# Target minimum direct gap of SnPbO2 (P4/nmm): scan over biaxial strain in the (001) plane

We searched for the biaxial strain in the (001) plane that brought the minimum direct gap of SnPbO2 (P4/nmm) to 2.549 eV, within 0.007 eV, using HSE06@PBE calculations in GPAW 26.7.0. The crystal structures had been relaxed beforehand with PBE+D3(BJ). Only the settings -1.6, -0.8, 0, +0.8 and +1.6 % were accessible to the calculations.

The search began with a run at 0 % and a result of 2.577 eV. Because the value was too high and one run could not tell the direction, the next run was placed at +0.8 %. It gave 2.550 eV. This was close enough to the target, and we stopped the search at that point.